We searched for the strain along [010] under uniaxial stress that brought the band gap of ZnGeN2 (Pna2_1) to 1.83 eV, within 0.01 eV, using LDA calculations in CP2K 2026.2. All structures used here had first been relaxed with PBE. Only the settings -1.5, 0, +1.5 and +3 % were accessible to the calculations.

A first run was made at 0 %. It gave 1.80 eV. This came out too low, but one run alone did not show the direction, so a second run followed at -1.5 %, giving 1.83 eV. This met the requirement, and no further runs were made.